Our candidates are 11 crystals of four elements. The goal is a band gap of 1.83 eV, within 0.07 eV. Each calculation uses rSCAN in GPAW and covers one crystal.

Earlier calculations give the mean nearest-neighbour distance of each candidate. Here they are.

```
candidate   structure  mean nearest-neighbour distance (Å)
Ti5NiSi2B        Amm2                                2.391
GaBSbP           P3m1                                2.157
In4Sb2AsP        P3m1                                2.681
Ba2ZrTiO6        P4mm                                2.144
Al2InSbAs2      I-4m2                                2.544
CsYNi4As4        C2/m                                2.476
CuAgPdSn       Pmn2_1                                2.764
Ga4TeSeS2          Pm                                2.388
CuBSeS            P-4                                2.079
AlBSbP           P3m1                                2.162
CsLaNi4As4       C2/m                                2.515
```

Earlier results give us a rule of thumb for crystals of four elements. When the mean nearest-neighbour distance is larger, the band gap is mostly smaller. This guides which candidate we try. The first candidate is GaBSbP. Its band gap comes out as 0.86 eV. The result is too low. We move to a smaller mean nearest-neighbour distance and take CuBSeS (2.079 Å). It gives 1.84 eV. That is close enough to 1.83 eV. This crystal is the one we wanted.